Among 12 crystals that contain indium, which one has a mean nearest-neighbour distance of 2.034 Å, within 0.040 Å? I find out with PBEsol calculations in VASP 6.6.1, one crystal at a time.

Below is the mean atomic mass of all candidates, known before the search.

| candidate | mean atomic mass (u) |
|---|---|
| GaInHgSe4 (I-4) | 100 |
| CaAlInTe2S2 (C2) | 72 |
| YAl2InN4 (Pmmm) | 39 |
| In2CdSe4 (I-42m) | 94 |
| Ca2In2O5 (Ima2) | 43 |
| In2Ni (P-3m1) | 96 |
| InSnBr3 (Pnma) | 95 |
| Zr4AlInN2 (P-6m2) | 67 |
| Al4In2SbAs3P2 (Cm) | 62 |
| In2Bi (antifluorite) | 146 |
| In3Cu3Sn2 (Pmm2) | 97 |
| AlInB3N5 (Cm) | 24 |

Among crystals that contain indium, earlier results show that a higher mean atomic mass mostly comes with a larger mean nearest-neighbour distance. So I use the mean atomic mass to decide which candidate to try. Starting with CaAlInTe2S2, I find 2.456 Å. Since the value is too high, I move to YAl2InN4, whose mean atomic mass is lower at 39 u. The result is 2.222 Å. This is too high, so I take a crystal with a lower mean atomic mass next: AlInB3N5, whose mean atomic mass is 24 u. It gives 1.664 Å. After three runs, I have not found the crystal I am looking for. The results so far and the rule that guided the search put its mean atomic mass between 24 u and 39 u, but none of the candidates I have not yet tried falls in that range. The closest result was for YAl2InN4, at 2.222 Å.